This entry searches for the biaxial strain in the (0001) plane at which TaMn6Al3As3 (P-6m2) has a density of states near the Fermi level of 0.701 states/eV per atom, within 0.008 states/eV per atom. All runs use PBEsol in VASP. Runs are available only at -3.6, -2.4, -1.2 and 0 %.

Starting at 0 % gives 0.677 states/eV per atom. The first run used the setting at the end of the range, and its value was too low. Only settings on one side remain. The next run uses -1.2 % and gives 0.719 states/eV per atom. Settings -1.2 % and 0 % bracket the target of 0.701 states/eV per atom. Both miss the tolerance. -1.2 % comes closest, with 0.719 states/eV per atom. The target would be reached at about -0.7 % on a straight line between them.